Question: at which share of Al replaced by Sc does the lattice parameter a of AlGaO3 (R-3) reach 5.0976 Å, within 0.0100 Å? Answered by calculations with PBEsol in VASP 6.6.1. Runs can be set up at 0, 25, 50, 75 and 100 %. Intermediate settings are not possible.

Run 1, at 0 %, gives 4.8866 Å. The starting setting was the end of the available range, and its value was too low. The search can move in one direction only. Next: 50 %, giving 5.0419 Å.

The last two runs, joined by a straight line, put the target near 68 %. At 75 %, the nearest setting, the result is 5.1025 Å. The target was 5.0976 Å, and this result is within tolerance. Done.